This section seeks the strain along [010] under uniaxial stress at which In5As2P3 (Cm) attains a transverse strain of −0.45 %, to within 0.08 %, using GFN1-xTB as implemented in tblite. Calculations are available only at -2.4, -1.2, +1.2 and +2.4 %, so the answer can be given only in terms of these settings.

The first setting tried is +2.4 %, which gives −0.83 %.

The value obtained so far is too low, and since a crystal that is stretched in one direction usually shrinks across it, the next run was placed at −1.2 %, which gave 0.40 %.

Drawing a straight line through the two most recent runs places the target at roughly +1.3 %, so the next run is made at the nearest available setting, +1.2 %, and gives −0.41 %.

Since this agrees with the target of −0.45 % within the tolerance, no further runs are needed.